# Si2P2O (Cmc2_1): adjusting the biaxial strain in the (001) plane to set the band gap

Runs with PBE in CP2K 2026.2 were used to locate the biaxial strain in the (001) plane at which the band gap of Si2P2O (Cmc2_1) equals 1.43 eV to within 0.02 eV. Calculations can only be done at -2, -1, 0, +1 and +2 %.

At 0 %, the first calculation gives 1.53 eV.

That is too high, and one run does not show which way to go, so the second run is at -1 %. It gives 1.44 eV. That meets the target of 1.43 eV: at -1 % the value is 1.44 eV, after two runs in total.